The question is which of 9 films with (100) faces has a minimum direct gap of 1.56 eV, within 0.09 eV. The minimum direct gap is calculated with PBE in VASP 6.6.1, one candidate at a time. Input data: the mean nearest-neighbour distance of each candidate, from earlier calculations.

| candidate | crystal structure | film | mean nearest-neighbour distance (Å) |
|---|---|---|---|
| Mg5ZnO6(100) | C2/m | 12.8 Å | 2.12 |
| NaLiC2(100) | Imm2 | 8.1 Å | 1.82 |
| ZnSiN2(100) | Pna2_1 | 13.2 Å | 1.79 |
| HfTiO4(100) | I-4m2 | 3.9 Å | 1.90 |
| Ga2AsP(100) | C2/m | 6.6 Å | 2.36 |
| Al6Sb2AsP3(100) | C2 | 18.4 Å | 2.44 |
| SnO2(100) | Pbcn | 4.8 Å | 2.00 |
| TiGeO4(100) | Cmmm | 13.0 Å | 1.87 |
| Ga5Sb4As(100) | Imm2 | 4.3 Å | 2.57 |

For films with (100) faces, earlier results link the mean nearest-neighbour distance to the minimum direct gap. A larger mean nearest-neighbour distance mostly means a smaller minimum direct gap. Candidates are chosen accordingly.

1. The first candidate is Al6Sb2AsP3(100). Its minimum direct gap comes out as 0.77 eV.
2. The result falls short. The search moves to a smaller mean nearest-neighbour distance. The candidate is Mg5ZnO6(100), at 2.12 Å. The result is 3.29 eV.
3. The last two results define a straight line. It reaches the target near a mean nearest-neighbour distance of 2.34 Å. Ga2AsP(100) is the nearest candidate left, at 2.36 Å. It gives 1.58 eV.

The condition is fulfilled by this crystal. No further candidates are examined.